**Solving for pressure at a prescribed density of K2AgSbBr6 (Fm-3m)**

Target: a density of 3.82 g/cm³ within 0.02 g/cm³ for K2AgSbBr6 (Fm-3m). Variable: pressure. Calculations: SevenNet-l3i5, SevenNet. Given: calculations can be carried out at 0, 1, 2, 3 and 4 GPa and at no intermediate or further setting.

First run, at 4 GPa: 4.15 g/cm³. Result so far: too high. Known relation: pressure raises the density. Next setting accordingly: 3 GPa. Value: 4.06 g/cm³. By a straight line through the last two points, the target lies at about 0.3 GPa. Next run at 0 GPa, the nearest possible setting, gives 3.67 g/cm³. Estimate (straight line, last two runs): 1.2 GPa. Available setting closest to it: 1 GPa, with 3.82 g/cm³. The result lies within the tolerance around the target 3.82 g/cm³. The search stops after four runs.